**Finding the biaxial strain in the (0001) plane at which ScAl2GaN4 (P3m1) reaches a target band gap**

In this section I look for the biaxial strain in the (0001) plane that brings the band gap of ScAl2GaN4 (P3m1) to 2.804 eV, within 0.020 eV, with calculations done in SIESTA 5.4.2 at the PBE level. The crystal structures used here had already been relaxed with PBEsol before these calculations were carried out. Only the settings -1.5, -0.75, 0, +0.75 and +1.5 % were available for the runs.

A first run was made at 0 % and gave 2.969 eV. This value is higher than the target, and to find out which way to go a second run was made at +1.5 %, which gives 3.107 eV. The last two runs give a straight line that meets the target at roughly -1.79 %, and the run at the closest available setting, -1.5 %, gives 2.792 eV. This meets the target of 2.804 eV within the tolerance, which brought the search to an end.